Tuning the density of Si4GeSn3 (Cm) by biaxial strain in the (001) plane

Target: a density of 4.670 g/cm³ for Si4GeSn3 (Cm), within 0.010 g/cm³. Calculations with PBEsol in VASP search over biaxial strain in the (001) plane. Runs can be made at -4.5, -3, -1.5 and 0 % and at no other settings.

Starting at 0 % gives 4.437 g/cm³. The value so far is too low. Since stretching a crystal usually lowers its density, the next run uses -1.5 %, which gives 4.510 g/cm³. On a straight line through the last two points, the target lies at about -4.8 %. A run at the nearest setting, -4.5 %, gives 4.674 g/cm³. That meets the target of 4.670 g/cm³ within tolerance. The search stops here, after three runs.